## Selecting from crystals of space group R3c by Debye temperature

Goal: among 8 crystals of space group R3c, a crystal with a Debye temperature of 438.2 K (within 20.0 K). Each candidate was run singly with PBEsol in GPAW.

Known beforehand, the mean atomic mass of each candidate is listed below.

| candidate | mean atomic mass (u) |
|---|---|
| AlInS3 | 47.6 |
| ZnSiO3 | 28.3 |
| MgSiO3 | 20.1 |
| AlInO3 | 38.0 |
| CdSnO3 | 55.8 |
| AlInSe3 | 75.7 |
| ScAlO3 | 24.0 |
| AlGaS3 | 38.6 |

Guide for the choice: in earlier results for crystals of space group R3c, those with a higher mean atomic mass mostly had a lower Debye temperature. The first crystal calculated was MgSiO3, with a result of 1000.0 K. Since the value was too high, the next candidate needed a higher mean atomic mass. CdSnO3, at 55.8 u, was run and gave 449.8 K. That matched the target of 438.2 K within the tolerance, and the search among crystals stopped here.